The task was to find the pressure that brought the mean nearest-neighbour distance of Mo (bcc) to 2.7199 Å, within 0.0007 Å. Calculations were done with MEAM in LAMMPS 22 Jul 2025. Runs were possible only at 0, 1.5, 3 and 4.5 GPa.

A first run at 0 GPa gave 2.7250 Å.

The result so far was too high. It is known that pressure usually brings the atoms closer together, so 1.5 GPa was chosen next and gave 2.7199 Å. This met the target of 2.7199 Å within the tolerance after two runs in total.